The aim was to identify, among 10 crystals that contain gallium, a crystal whose bulk modulus is 63.2 GPa to within 6.0 GPa, with each candidate calculated in turn by PET-OMat-S in UPET. For each candidate, the table below gives the mean nearest-neighbour distance obtained in earlier calculations.

\begin{tabular}{lr}
\hline
candidate & mean nearest-neighbour distance (Å) \\
\hline
GaNi2Sb (Pmn2\_1) & 2.46 \\
GaAuTeS (Pm) & 2.49 \\
Y2Al4GaInN8 (C2/m) & 2.12 \\
GaInBiAs (Pmm2) & 2.66 \\
Sc3AlGaN5 (Cm) & 2.13 \\
AlGaS3 (R3c) & 2.40 \\
Sr2GaAsN4 (P4mm) & 2.07 \\
Al6GaBN8 (F-43m) & 1.82 \\
Ga2Pt3Sb2 (C2/m) & 2.59 \\
Li2AlGaO4 (Pmn2\_1) & 1.84 \\
\hline
\end{tabular}

In earlier results for crystals that contain gallium, crystals with a larger mean nearest-neighbour distance mostly had a lower bulk modulus, which guides the selection here.

1. Calculated first, Y2Al4GaInN8 has a bulk modulus of 187.8 GPa.
2. With the result above the target, we turned to GaInBiAs, whose mean nearest-neighbour distance of 2.66 Å is larger, and found 39.6 GPa.
3. On a linear estimate, the target should be met at a mean nearest-neighbour distance near 2.57 Å. Ga2Pt3Sb2, with a mean nearest-neighbour distance of 2.59 Å, is the nearest of the remaining crystals and gives 108.2 GPa.

The search therefore concludes without finding a suitable crystal. According to the guiding rule and the values obtained so far, the mean nearest-neighbour distance of the wanted crystal should lie between 2.59 Å and 2.66 Å, but every untried candidate lies outside this window. The nearest value, 39.6 GPa, was found for GaInBiAs.